Problem: find the strain along [111] under uniaxial stress for which the calculated minimum optical phonon frequency of SiC (zinc blende) lies within 3 cm⁻¹ of 725 cm⁻¹. Method: PBE, in VASP 6.6.1. Only the following settings are available for runs: -3, -1.5, +1.5 and +3 %.

The run at -3 % comes first and gives 783 cm⁻¹. The result at the extreme setting exceeds the target, which leaves settings on a single side. Of these, -1.5 % is the next to run, and it returns 779 cm⁻¹. We moved in the right direction, but not far enough. The next run, at +3 %, gives 725 cm⁻¹. Since this is within the tolerance, the search is finished after three runs.

Here is the full list of runs from this exercise, kept in the order of calculation.

```
strain (%)  min. optical phonon at Γ (cm⁻¹)
-3                                      783
-1.5                                    779
3                                       725
```